At which pressure does the minimum direct gap of AlB7N8 (Imm2) reach 3.11 eV, within 0.01 eV? Calculations with r2SCAN+rVV10 in VASP 6.6.1 answer this. Structures were relaxed beforehand with PBE+D3(BJ). No setting other than 0, 1.5, 3 and 6 GPa can be run.

Starting at 6 GPa, we obtain 3.03 eV.

Since the first run was already at an end of the range and came out too low, all remaining settings lie on one side. 3 GPa is next and gives 3.09 eV.

A linear estimate from the last two runs puts the target at about 2.0 GPa, so we run the closest setting, 1.5 GPa, and get 3.12 eV.

The result is within tolerance, which ends the search after three runs.